# Candidate films that contain strontium for a prescribed ionisation energy

Out of 16 films that contain strontium, one is sought whose ionisation energy equals 5.5 eV within 0.1 eV. The ionisation energy is computed candidate by candidate with PBE in VASP.

Earlier calculations give the band gap of each candidate. The values are listed below.

| candidate | crystal structure | film | band gap (eV) |
|---|---|---|---|
| SrCd2Sb2(11-20) | P-3m1 | 4.8 Å | 1.30 |
| SrCuO2(001) | Cmcm | 4.0 Å | 0.38 |
| SrPbTe2(11-20) | R-3m | 7.1 Å | 0.59 |
| Sr2NiMoO6(100) | I4/m | 11.1 Å | 0.17 |
| Sr4Sb2O(100) | I4/mmm | 5.0 Å | 0.79 |
| SrMg2Bi2(11-20) | P-3m1 | 7.3 Å | 0.49 |
| SrSnO3(100) | Pnma | 11.6 Å | 1.29 |
| Sr2IBrCl2(11-20) | R3m | 9.6 Å | 3.76 |
| SrPbCl4(11-20) | – | 8 Å, Pb at the surface | 3.49 |
| BaSrZrHfO6(100) | I-4 | 11.7 Å | 3.64 |
| Sr2H3I(11-20) | P-3m1 | 10.6 Å | 2.36 |
| SrMgO2(001) | Pnma | 11.4 Å | 2.68 |
| Sr2ZrTiO6(100) | I4/m | 8.5 Å | 2.87 |
| SrI2(001) | Pnma | 12.8 Å | 3.30 |
| SrZn2Sb2(11-20) | P-3m1 | 9.1 Å | 0.72 |
| SrHfCO(11-20) | R3m | 6.9 Å | 0.84 |

In films that contain strontium, the ionisation energy has mostly increased with the band gap in earlier results. The search relies on this tendency when choosing candidates.

1. The first candidate is Sr2H3I(11-20). Its ionisation energy comes out as 3.6 eV.
2. The result is below the target. Moving to a larger band gap leads to Sr2IBrCl2(11-20), whose band gap is 3.76 eV. The calculation gives 6.6 eV.
3. Drawing a straight line through the two latest results gives a band gap of roughly 3.25 eV. Among those left, SrI2(001) lies nearest, at 3.30 eV. It yields 6.8 eV.
4. For SrI2(001), the value moved the wrong way. The band gap alone does not determine the result. Further candidates are examined. Since the result is too high, a candidate with a smaller band gap is chosen. SrMgO2(001) has a band gap of 2.68 eV and gives 5.5 eV.

This crystal is therefore the one sought, and the search ends.